# Finding the biaxial strain in its plane that gives Sb2Te3 (single layer) the wanted film height

Which biaxial strain in its plane gives Sb2Te3 (single layer) a film height of 7.313 Å, within 0.007 Å? Calculations with PET-MAD-S 1.6 in UPET 0.3.1 settle this. The workflow accepts only -1, -0.5, 0, +0.5 and +1 % as settings, so the answer has to come from this list.

At 0 %, the first calculation yields 7.383 Å. This is too high, and one run does not show which way to go, so we try +0.5 % next. It gives 7.345 Å. Fitting a straight line to the last two runs puts the target near +0.92 %. We take +1 %, the closest setting, which yields 7.313 Å. The result falls within the tolerance, and we stop after three runs.

For reference, the next table shows each run from this page in the order in which it was made.

```
strain (%)	height (Å)
0	7.383
0.5	7.345
1	7.313
```